**Finding a crystal with a chosen maximum zone-centre phonon frequency without LO shift among crystals of space group P4/mmm**

Our search covers 12 crystals of space group P4/mmm. The target is a maximum zone-centre phonon frequency without LO shift of 598 cm⁻¹ with a tolerance of 20 cm⁻¹. Each step is one calculation with SevenNet-0 in SevenNet. We start from values found in earlier calculations. The following table gives the mean nearest-neighbour distance for each candidate.

| candidate | mean nearest-neighbour distance (Å) |
|---|---|
| CsLaSn2O6 | 2.24 |
| Al2NiRu | 2.56 |
| AgRu | 2.62 |
| LaSc2AlO6 | 2.19 |
| Al4Ni3Ru | 2.53 |
| LaLuSc2O6 | 2.17 |
| CrMoO6 | 1.87 |
| Ca2ZrTaO6 | 2.19 |
| Sr2TaSnO6 | 2.21 |
| EuNb2O6 | 2.07 |
| Ti2Ta2Co5Ni | 2.52 |
| V3Cr5 | 2.47 |

A trend from earlier results guides the choice. Among crystals of space group P4/mmm, those whose mean nearest-neighbour distance is larger mostly have a maximum zone-centre phonon frequency without LO shift that is lower.

We begin with V3Cr5. Its maximum zone-centre phonon frequency without LO shift comes out as 283 cm⁻¹.

That is too low, so next we pick a crystal with a smaller mean nearest-neighbour distance: EuNb2O6, at 2.07 Å. It gives 723 cm⁻¹.

That is too high, so next we pick a crystal with a larger mean nearest-neighbour distance: Sr2TaSnO6, at 2.21 Å. It gives 613 cm⁻¹.

That is close enough to 598 cm⁻¹, and the search ends with this crystal.